## A search over the biaxial strain in the (0001) plane for a target density of Hf3TiAl2C2 (P-3m1)

The question is this. At which biaxial strain in the (0001) plane does the density of Hf3TiAl2C2 (P-3m1) reach 8.87 g/cm³, within 0.01 g/cm³? Calculations with PET-OMAD-S in UPET will answer it. Calculations are available only at the following settings: -0.75, 0, +0.75 and +1.5 %.

A first calculation at 0 % yields 8.78 g/cm³.

The current value is too low. We recall that stretching a crystal usually lowers its density. This points to −0.75 % as the next setting, and the calculation gives 8.87 g/cm³. This is within the tolerance. No further run is needed.